The aim was to find the biaxial strain in the (001) plane at which Hf2Ge (I4/mcm) has a mean nearest-neighbour distance of 2.7728 Å, to within 0.0010 Å, using PBE calculations in GPAW 26.7.0. Calculations are available only at -2, -1, 0, +1 and +2 %, so the answer is limited to these settings.

A first calculation at +1 % yields 2.7872 Å. So far the result is too high. Because stretching a crystal usually moves its atoms apart, the search continued with 0 % and obtained 2.7798 Å.

The last two runs, joined by a straight line, suggest roughly -0.9 %, and the nearest setting we could use, -1 %, yields 2.7723 Å. This lies within the tolerance around the target of 2.7728 Å, so the search ends after three runs.

All of these runs are collected in the following table in the order in which they were carried out.

| strain (%) | mean nearest-neighbour distance (Å) |
|---|---|
| 1 | 2.7872 |
| 0 | 2.7798 |
| -1 | 2.7723 |